Tuning the minimum direct gap of InN (zinc blende) by thickness of a film with (110) faces

At which thickness of a film with (110) faces does the minimum direct gap of InN (zinc blende) come to 1.2 eV, within 0.1 eV? Calculations with PBE in VASP answer this. Before these calculations, all structures had been relaxed with PBEsol. Runs are available only at the following settings: 3.5, 5.3, 7.1 and 8.8 Å.

At 7.1 Å, the starting point, the result is 0.7 eV. Too low so far. To find out which way to move, a second run is done at 8.8 Å, with a result of 0.5 eV.

The step went in the wrong direction, so the search turns around to 5.3 Å, which gives 0.8 eV. Going the same way a bit further, the run at 3.5 Å gives 1.2 eV. This result is close enough to the target of 1.2 eV, and the search stops after four runs.

Here is the full list of runs, kept in the order in which they were made.

| thickness (Å) | minimum direct gap (eV) |
|---|---|
| 7.1 | 0.7 |
| 8.8 | 0.5 |
| 5.3 | 0.8 |
| 3.5 | 1.2 |